## Volume per atom of Zr6CN5 (P2/m) as a function of strain along [100] under uniaxial stress

Task: find the strain along [100] under uniaxial stress that brings the volume per atom of Zr6CN5 (P2/m) to 12.43 Å³ (tolerance 0.01 Å³). Method: PET-OMat-S, program: UPET. Runs can be carried out at 0, +1.2, +2.4 and +3.6 % and at no other setting.

A first calculation at 0 % returns 12.30 Å³. With the value too low, the next setting is chosen on the side indicated by physics: stretching a crystal usually gives it more volume. This gives +1.2 %, with the result 12.36 Å³.

Fitting a straight line to the last two runs gives roughly +2.6 %. The closest setting is +2.4 %, where the value is 12.43 Å³. This meets the target 12.43 Å³ within the tolerance. The search ends, having taken three runs.